## Which share of Si replaced by P gives SiC (P3m1) the lattice parameter c we want?

The task is to find the share of Si replaced by P at which SiC (P3m1) has a lattice parameter c of 12.655 Å, within 0.007 Å, using PBE calculations in the unnamed code. The calculations can only be run at a fixed set of settings: 0, 2.86, 5 and 20 %.

A first calculation is made at 2.86 %. It returns 12.642 Å.

That is too low, and one run does not show which way to go, so a second run is made at 0 %. It gives 12.660 Å.

Close enough: the search is complete.

For exactly 12.655 Å, interpolation between the runs gives a setting of about 0.79 %.